**Finding the strain along [100] under uniaxial stress that gives FeRu (P4/mmm) a chosen uniaxial stress**

The goal here is to find the strain along [100] under uniaxial stress at which FeRu (P4/mmm) has a uniaxial stress of 0.66 GPa, within 0.20 GPa. We answer this with SevenNet-l3i5, using SevenNet 0.13.0. The set of allowed settings is limited to -1, -0.5, +0.5 and +1 %.

At -0.5 %, the first run gives a value of -1.05 GPa.

At this point the value is too low. It is known that more stretching needs more tensile stress, so the search moves to +0.5 %. The result there is 0.77 GPa. That is close enough to 0.66 GPa, and no further runs are needed.